Matching a required volume per atom within a set of crystals that contain tin

The task is to find which of 15 crystals that contain tin has a volume per atom of 15.561 Å³, within 0.700 Å³. The volume per atom is calculated for one candidate at a time with LDA in SIESTA 5.4.2.

The table below gives the known mean atomic mass for every candidate.

```
candidate,structure,mean atomic mass (u)
SnS2,P6_3mc,60.94
AgAuSn2,Imm2,135.56
Ni3Sn,Cu3Au type,73.70
SnPbPBr,P2/m,109.20
SnSiO4,P2_1/c,35.13
Rb2SrSnIBr5,Pmmm,90.37
Sn4Te3Se,R-3m,117.08
PtSnSe2S2,P2/m,89.31
GeSnSe4,C2/m,84.54
KTiSn2O6,Amm2,42.04
NiSnSb,Pmn2_1,99.72
Zn2Sn3S5,I4/mmm,64.72
SnSb,WC type,120.23
AlSn2,I4/mmm,88.13
LiSnN,P6_3mc,46.55
```

The choice of candidate follows a trend from earlier results for crystals that contain tin: where the mean atomic mass is higher, the volume per atom is mostly larger as well.

1. The first run, for SnS2, yields a volume per atom of 21.840 Å³.
2. To lower the result, the search moves to a lower mean atomic mass, choosing SnSiO4 (35.13 u). Its result is 9.698 Å³.
3. Linear estimate from the last two results: a mean atomic mass of about 47.59 u. Nearest candidate left: LiSnN, with 46.55 u, giving 14.697 Å³.

The search ends without a match. Based on the results so far and the rule that guided the search, the wanted crystal should have a mean atomic mass between 46.55 u and 60.94 u, but none of the untried candidates falls in this range. The closest result came from LiSnN, with 14.697 Å³.